Which of 8 crystals that contain tellurium has a Debye temperature of 190.2 K, within 2.0 K? We calculate the Debye temperature for one candidate at a time, using PET-OMAD-S+D3(BJ) in UPET. Before we begin, it helps to see what is known. Earlier calculations give the following volumes per atom for the candidates.

| candidate | structure | volume per atom (Å³) |
|---|---|---|
| Mg2ZnCdTe4 | P3m1 | 30.9 |
| Cd4Te3Se | Pmm2 | 31.4 |
| Zn2CdHg2Te5 | Imm2 | 30.6 |
| Mg3Te2S | P3m1 | 28.3 |
| Mg2Cd2TeS3 | R3m | 24.9 |
| MgZn5Te3S3 | P3m1 | 23.3 |
| Zn3Cd2HgTe3Se3 | P31m | 27.1 |
| Mg4Te3Se | Pmm2 | 30.2 |

In earlier results for crystals that contain tellurium, crystals with a larger volume per atom mostly show a lower Debye temperature. The choice of candidate follows this trend.

We start the search with Cd4Te3Se and obtain 155.3 K. We are below the target, so the next crystal should have a smaller volume per atom. Mg3Te2S fits, with 28.3 Å³, and gives 201.3 K. The value is above the target. We therefore choose Zn2CdHg2Te5, which has a larger volume per atom of 30.6 Å³, and obtain 158.0 K. Too low. To bring the value up, we move to a smaller volume per atom. The next candidate is Mg4Te3Se with 30.2 Å³, and it gives 175.8 K. The search ends here without a match. Judging by the results so far and the rule that guided the search, the wanted crystal should have a volume per atom between 28.3 Å³ and 30.2 Å³. None of the untried candidates falls in that range. The closest result came from Mg3Te2S, at 201.3 K.